## Screening crystals that contain zinc for a given maximum zone-centre phonon frequency without LO shift

Among 13 crystals that contain zinc, one is sought whose maximum zone-centre phonon frequency without LO shift equals 197 cm⁻¹ within 20 cm⁻¹. Each candidate is calculated in turn with PBEsol in the unnamed plane-wave code. For each candidate, the mean nearest-neighbour distance has already been calculated. These values are given in the table that follows.

| candidate | structure | mean nearest-neighbour distance (Å) |
|---|---|---|
| Zn4Te2SeS | P3m1 | 2.46 |
| MgZnO2 | R3m | 1.97 |
| Ac2ZnSn | Heusler | 3.42 |
| HfZnSi2O7 | C2 | 1.70 |
| Zn3GaN | Pm-3m | 2.23 |
| Ca3ZnO4 | P4/mmm | 2.21 |
| ZnTe | P6_422 | 2.66 |
| ZnGeAs2 | I-42d | 2.44 |
| Zn2Si | cubic Laves | 2.67 |
| MnZnGe | P4/nmm | 2.49 |
| La2ZnSiO6 | R-3 | 1.95 |
| ZnCu7 | P2/m | 2.52 |
| ZnAu | CsCl type | 2.71 |

Earlier results for crystals that contain zinc show that those with a larger mean nearest-neighbour distance mostly have a lower maximum zone-centre phonon frequency without LO shift. This guides the choice of candidates.

Starting with Zn3GaN, the search obtains a maximum zone-centre phonon frequency without LO shift of 398 cm⁻¹. Since the result is above the target, a crystal with a larger mean nearest-neighbour distance is chosen next. This is ZnCu7, whose mean nearest-neighbour distance is 2.52 Å, and its result is 257 cm⁻¹. A linear estimate from the last two results suggests a mean nearest-neighbour distance of roughly 2.64 Å. The closest remaining candidate is ZnTe (2.66 Å), which yields 201 cm⁻¹. This is close enough to the target of 197 cm⁻¹, and the search among the crystals ends here.